**Mean nearest-neighbour distance of TiSeS (single layer) as a function of share of Ti replaced by Sn**

This run series determines the share of Ti replaced by Sn at which the mean nearest-neighbour distance of TiSeS (single layer) reaches 2.54 Å, within 0.01 Å. Each run is a SevenNet-l3i5 calculation in SevenNet 0.13.0. Calculations are restricted to the settings 0, 33.3, 66.7 and 100 %.

At 0 %, the first run gives 2.47 Å.

An extreme setting was used first. Its result is too low. This leaves the settings on one side only. The workflow selects 66.7 % from them and obtains 2.54 Å. The result is close enough to the target. The search finishes after two runs.